# Finding the strain along [0001] under uniaxial stress that gives Cd4Hg2Se5S (P3m1) a chosen transverse strain

Calculations with PET-OMat-S in UPET seek the strain along [0001] under uniaxial stress at which the transverse strain of Cd4Hg2Se5S (P3m1) equals 0.14 %, within 0.03 %. Calculations are available only at -1, -0.5, +0.5 and +1 %.

The search starts at +1 %. This gives -0.29 %. So far the value was too low. The search moved to -0.5 % because a crystal that is stretched in one direction usually shrinks across it. This run gave 0.14 %. The search ends at -0.5 %. The value there is 0.14 %, which meets the target.